At which strain along [110] under uniaxial stress does the transverse strain of BN (zinc blende) reach 0.276 %, within 0.030 %? Runs with MACE-MPA-0+D3(BJ) in MACE answer this. Only the settings -2.4, -1.2, +1.2 and +2.4 % are available for calculation, and no values in between can be run.

Starting at +1.2 %, the result is −0.170 %.

It is known that a crystal that is stretched in one direction usually shrinks across it. Because the current value is too low, the next run used −1.2 % and obtained 0.145 %.

The last two runs, joined by a straight line, point to about −2.2 %. At −2.4 %, the nearest available setting, the result is 0.274 %.

Since the result is within the tolerance, the search ends.